For Cd (hcp), the biaxial strain in the (10-10) plane was sought at which the phonon-limited resistivity at 300 K equals 6.9 μΩ cm, within 0.2 μΩ cm. The answer was obtained from PBEsol calculations in the unnamed plane-wave code. No runs can be made at settings other than -1.5, -0.75, 0, +0.75 and +1.5 %.

A value of 7.8 μΩ cm was obtained from the first run, at 0 %. Too high a value was obtained, and one run does not show which way to go. A second run at +0.75 % gave 8.9 μΩ cm. A linear estimate from the last two runs puts the target at about −0.61 %, so the nearest setting available, −0.75 %, was used next. It gave 7.4 μΩ cm. By a linear estimate through the last two runs, about −1.25 % would be needed. At −1.5 %, the nearest setting available, 7.0 μΩ cm was obtained. With this result the target of 6.9 μΩ cm is reached within the tolerance, and the search was ended after four runs.